# Finding the biaxial strain in the (001) plane that sets the volume per atom of BeNi (CsCl type)

For BeNi (CsCl type) we seek the biaxial strain in the (001) plane that brings its volume per atom to 8.682 Å³, allowing a tolerance of 0.008 Å³. The calculations are run with PBEsol in SIESTA. It should be borne in mind that the computations are limited to -1.6, -0.8, 0, +0.8 and +1.6 %.

A first calculation at 0 % yields 8.576 Å³. It is known that stretching a crystal usually gives it more volume. With the present result too low, that points us towards +0.8 %, and the calculation there gives 8.614 Å³. A linear estimate from the last two runs puts the target at roughly +2.23 %. The nearest setting we can use is +1.6 %, and there the result is 8.678 Å³. This is within the tolerance, so the search stops here.